**Selecting from films with (11-20) faces by ionisation energy**

Using GPAW with HSE06@PBE, we go through 10 films with (11-20) faces, one at a time, to find an ionisation energy of 6.35 eV within 0.10 eV. The crystal structures were relaxed beforehand with PBE.

For each candidate, the band gap is known from earlier calculations and appears below.

| candidate | crystal structure | film | band gap (eV) |
|---|---|---|---|
| MgZnO2(11-20) | P-6m2 | 5.3 Å | 2.930 |
| PbSb2O6(11-20) | P-31m | 8.1 Å | 3.499 |
| Al2SbP(11-20) | R3m | 4.1 Å | 2.533 |
| Mg2PBr(11-20) | R3m | 12.7 Å | 1.728 |
| Y2Al2SeO5(11-20) | – | 11 Å, Se at the surface | 3.893 |
| Si3Ge(11-20) | R3m | 3.9 Å, H-capped | 2.838 |
| Pb2TeSe(11-20) | R-3m | 9.0 Å | 1.495 |
| Ga2O3(11-20) | R-3 | 7.6 Å | 3.584 |
| Al2GaP3(11-20) | P3m1 | 3.9 Å | 2.934 |
| Al2AsP(11-20) | P3m1 | 7.9 Å | 2.518 |

Among films with (11-20) faces, a larger band gap has mostly gone with a higher ionisation energy in earlier results, which helps us decide what to try. We start with Pb2TeSe(11-20), whose ionisation energy comes out as 5.10 eV. With the result below the target, the next choice is Al2AsP(11-20), which has a larger band gap of 2.518 eV. Its result is 6.08 eV. A straight line through the last two results puts the target at a band gap of about 2.800 eV. Of the crystals left, Si3Ge(11-20) comes nearest, at 2.838 eV, and gives 5.49 eV. The result for Si3Ge(11-20) moved away from the target, against the rule of thumb, so the band gap is not all that counts. The search goes on. We need to go up, so we try a larger band gap: PbSb2O6(11-20) at 3.499 eV, which gives 8.18 eV. A linear estimate from the last two results points to a band gap near 3.049 eV. Among those left, Al2GaP3(11-20) is closest with 2.934 eV, and its result is 6.38 eV. That lies close enough to 6.35 eV, so this is the crystal the search was meant to find.